### Finding the biaxial strain in the (100) plane that gives TiO2 (Pbcn) a desired mean nearest-neighbour distance

Using LAMMPS with rigid-ion Morse, we looked for the biaxial strain in the (100) plane at which TiO2 (Pbcn) attains a mean nearest-neighbour distance of 1.9210 Å, accepting results within 0.0020 Å. Runs are available at -2, -1, 0, +1 and +2 % and at no other settings.

A first run at 0 % returns 1.9114 Å. The value so far is too low. Since stretching a crystal usually moves its atoms apart, the next run moved to +2 %, which gave 1.9260 Å. Following a straight line through the two most recent runs, we expect the target around +1.3 %. At +1 %, the nearest available setting, we obtain 1.9182 Å. The target of 1.9210 Å is bracketed by the results for +1 % and +2 %, adjacent settings, but both miss the tolerance. The best available choice is +1 %, giving 1.9182 Å. Drawing a straight line between the two results, the target would be reached at about +1.4 %.